For Si5Ge2C3 (Imm2), the biaxial strain in the (001) plane that gives a density of 3.798 g/cm³ within 0.007 g/cm³ is determined with r2SCAN, using VASP. No settings other than 0, +1, +2 and +3 % can be used for runs.

A value of 3.847 g/cm³ results from the initial run at 0 %.

The value obtained so far is too high. Since stretching a crystal usually lowers its density, +2 % was run next, and 3.757 g/cm³ was obtained.

By linear estimate, the target should be reached at about +1.1 %. The next run is therefore made at +1 %, which gives 3.802 g/cm³.

With this, 3.798 g/cm³ is reached within the tolerance, and no further setting is tried.